The aim is to find the biaxial strain in the (100) plane at which MoSeS (C2/m) has a band gap of 0.77 eV, to within 0.01 eV. The runs use PBE+D3(BJ) in GPAW. The choice is limited to -2, -1, 0, +1 and +2 %. Settings in between can't be run.

The first run, at 0 %, gives 0.74 eV. That is too low. One run alone does not tell which way to go, so the next is at −1 %. It gives 0.77 eV. Close enough to the target of 0.77 eV. The search ends after two runs.